Calculations with LDA (SIESTA) were used to establish which biaxial strain in the (001) plane brings the density of ZrN (rock salt) to 7.262 g/cm³, with a tolerance of 0.020 g/cm³. Only the settings -1, 0, +1 and +2 % were accessible in the calculations.

The search begins at 0 %, where the result is 7.510 g/cm³. So far the result is too high, and stretching a crystal usually lowers its density. The search therefore moves to +1 %, where the value is 7.386 g/cm³. A straight line through the last two runs reaches the target at about +2.0 %. The nearest available setting is +2 %, which gives 7.266 g/cm³. The result meets the target of 7.262 g/cm³ within the tolerance, which ends the search.